Finding a crystal with a given maximum gap near the Fermi level among arsenic-doped crystals

We have 11 arsenic-doped crystals. We look for one with a maximum gap near the Fermi level of 0.288 eV, within 0.030 eV. Each candidate is calculated separately with r2SCAN+D3(BJ), using VASP.

Start with what is known. Earlier calculations give the following distances to the site's neighbours for the candidates.

| candidate | crystal structure | defect | mean distance to neighbours (Å) |
|---|---|---|---|
| Sn4SeS7 | P3m1 | As-doped, cell of 36 atoms | 2.6593 |
| MoSeS | P-3m1 | As-doped, cell of 36 atoms | 2.5152 |
| W2Mo2Se3S5 | P3m1 | As-doped, cell of 36 atoms | 2.5191 |
| GaS | P6_3/mmc | As-doped, cell of 32 atoms | 2.3641 |
| W4Se5S3 | P3m1 | As-doped, cell of 36 atoms | 2.5223 |
| ZrSnSe2S2 | P3m1 | As-doped, cell of 24 atoms | 2.6737 |
| W4SeS7 | P3m1 | As-doped, cell of 36 atoms | 2.5316 |
| Sn4Se5S3 | Pm | As-doped, cell of 24 atoms | 2.7058 |
| Sb4Te5Se | R3m | As-doped, cell of 40 atoms | 2.7953 |
| W2SeS3 | Cm | As-doped, cell of 36 atoms | 2.5278 |
| Al2SeS | P3m1 | As-doped, cell of 48 atoms | 2.4033 |

What do earlier results tell us? For arsenic-doped crystals, the maximum gap near the Fermi level is mostly smaller when the distance to the site's neighbours is larger. We pick candidates with this in mind.

1. We start with As-doped W2SeS3. The result is 0.982 eV.
2. This is too high. So we pick a crystal with a larger distance to the site's neighbours: As-doped Sb4Te5Se, with 2.7953 Å. It gives 0.216 eV.
3. The result lies below the target. So we turn to As-doped ZrSnSe2S2, which has a smaller distance to the site's neighbours of 2.6737 Å. Its value is 0.289 eV.

This crystal meets the target of 0.288 eV. We stop after three runs.